The share of Ca replaced by Mg at which the bulk modulus of CaCN2 (R-3m) equals 88.7 GPa, to within 2.0 GPa, is found by calculations in VASP with PBEsol. Only the following settings are available for calculation: 0, 33.3, 66.7 and 100 %.

The search begins at 0 %, where the value is 74.6 GPa. The first run used a setting at one end of the range, and its value was too low. Only settings on one side remain, so the next run uses 66.7 %. It gives 92.7 GPa. The target lies between the results at 0 % and 66.7 %, so the next run is at 33.3 %, between the two. It gives 82.8 GPa. Between 33.3 % and 66.7 % there is no further setting, and the target 88.7 GPa falls between their results. Neither is within the tolerance. The best available setting is 66.7 %, which gives 92.7 GPa. Interpolating linearly gives an estimate of about 53 %.